At which biaxial strain in the (0001) plane does the volume per atom of Ga5In2As7 (R3m) come to 24.16 Å³, within a tolerance of 0.07 Å³? This is established through calculations with PET-OMAD-S using UPET 0.3.1. Only the settings -1, 0, +1 and +2 % are accessible to calculation.

A first calculation is carried out at +2 % and returns 25.03 Å³. It is known that stretching a crystal usually gives it more volume. As the value at this stage is too high, the search proceeds to 0 %, which gives 24.31 Å³.

The last run approached the target but did not reach it. Continuing in the same direction, a calculation at -1 % returns 23.94 Å³. No available setting reproduces the target of 24.16 Å³ within the tolerance. It lies between the results for the neighbouring settings -1 % and 0 %, of which 0 % comes closer, giving 24.31 Å³. A straight line through the two results reaches the target at approximately -0.4 %.